Our goal is a crystal with a band gap of 2.202 eV, allowing 0.090 eV either way. There are 12 crystals that contain gallium to choose from, and each calculation, done with PBE+D3 in VASP 6.6.1, covers one of them. A relaxation with PBE provided the crystal structures for these calculations. To guide the choice, we use the mean atomic mass, which is known for all candidates:

```
candidate    structure  mean atomic mass (u)
AlGa2InO6           Cm                  37.7
AlGa2InSe6          Cm                  75.5
Ga2S3               Cc                  47.1
AlGa2In2P5         R3m                  55.1
GaCuSe2          I-42d                  72.8
Ga2O3              R-3                  37.5
GaIn5As6            Cm                  91.1
Ga3In3SbAs5         Cm                  87.5
Al2Ga2Sb3As        R3m                  79.2
Al3GaIn4O12         R3                  40.1
Ga3InO6            R-3                  42.0
Mg6Zn2GaN       P4/mmm                  36.0
```

To choose the next candidate, we use a trend from earlier results for crystals that contain gallium: where the mean atomic mass is higher, the band gap is mostly smaller.

First up is Ga3In3SbAs5, with a result of 0.000 eV. Being below the target, the result points to a lower mean atomic mass. For Al3GaIn4O12 (mean atomic mass 40.1 u), the calculation gave 2.149 eV. The result is close enough, so the search can stop here with this crystal.